We are looking for a crystal among 8 crystals that contain lanthanum whose maximum zone-centre phonon frequency without LO shift is 793.1 cm⁻¹ to within 20.0 cm⁻¹. The maximum zone-centre phonon frequency without LO shift is calculated for one candidate after another, using r2SCAN in the unnamed code. Here are the candidates with their mean atomic mass, which is known in advance.

```
candidate   structure  mean atomic mass (u)
LaScSe3          Pnma                 84.16
LaScGe         I4/mmm                 85.50
LaCd2Ge2        P-3m1                101.80
La4N3F3          P2/m                 65.47
Cs2LiLaBr6      Fm-3m                 89.11
CaLa2SiO6         R-3                 44.20
NaLaZr2O6        Imm2                 44.03
RbLaS2           R-3m                 72.12
```

Earlier results for crystals that contain lanthanum show that those with a higher mean atomic mass mostly have a lower maximum zone-centre phonon frequency without LO shift. We used this to guide our choice of candidates. The first candidate is LaScGe, and its maximum zone-centre phonon frequency without LO shift comes out as 239.7 cm⁻¹. Since we are below the target, we look for a lower mean atomic mass. For NaLaZr2O6 it is 44.03 u, and the result is 789.5 cm⁻¹. So this is the crystal that was sought, and the search ends at this point.